At which biaxial strain in the (001) plane does the Fermi velocity of LiAlAg2 (P4/mmm) reach 11.877 ×10⁵ m/s, within 0.010 ×10⁵ m/s? This question is answered by calculations with PBE in VASP 6.6.1. Only the settings 0, +0.5, +1 and +1.5 % can be used in the calculations.

At 0 %, the calculation yields 12.135 ×10⁵ m/s. An initial value above the target, obtained at the limit of the range, left settings on only one side to try. Next was +1 %: 12.009 ×10⁵ m/s.

The value moved toward the target without reaching it. Continuing in the same direction, +1.5 % gives 11.879 ×10⁵ m/s. Since this is within the tolerance, the search is complete.